**Selecting from crystals that contain nickel by density**

Which of 14 crystals that contain nickel has a density of 14.02 g/cm³, to within 0.20 g/cm³? We calculate the density with PBEsol in VASP, one candidate at a time.

The following table gives the mean atomic mass of all candidates, known before the search begins.

```
candidate          mean atomic mass (u)
Co4Ni5Cu3 (Pmm2)                   60.0
CoNi2Pd (P2/m)                     70.7
Fe3Ni5Pt4 (Pmmm)                  103.4
FeNiB2 (Pmc2_1)                    34.0
Ni3Pd (P-6m2)                      70.6
Ni3Pd (C2/m)                       70.6
Ni3Si5P (P3m1)                     38.6
Nb8Ni2SiSb (P422)                  84.2
Co6NiPd (Pmm2)                     64.8
FeNiO2 (C2/m)                      36.6
Ni3B (Pnma)                        46.7
TiNiSi2 (P4/mmm)                   40.7
MnAl2Ni (P4/mmm)                   41.9
TiNiGePb (Pmn2_1)                  96.6
```

We let earlier results for crystals that contain nickel guide the choice. In those, a higher mean atomic mass mostly came with a higher density.

First we calculate Ni3Pd (C2/m) and find 10.18 g/cm³.

Too low, then, and so the next candidate should have a higher mean atomic mass. We take Fe3Ni5Pt4 (103.4 u) and find 13.91 g/cm³.

This crystal meets the requirement, which completes the search.